The question was at which strain along [001] under uniaxial stress the mean nearest-neighbour distance of LaAlO3 (cubic perovskite) reaches 2.0401 Å, within 0.0010 Å. I answered it with PBEsol calculations in Quantum ESPRESSO. Only -3, -2, -1 and 0 % are available as settings for these runs.

I started at -2 %, which gave 2.0249 Å.

With the current value too low, and given that stretching a crystal usually moves its atoms apart, the sensible next step was 0 %. It produced 2.0396 Å.

This lands close enough to the target of 2.0401 Å, and the search ended after two runs.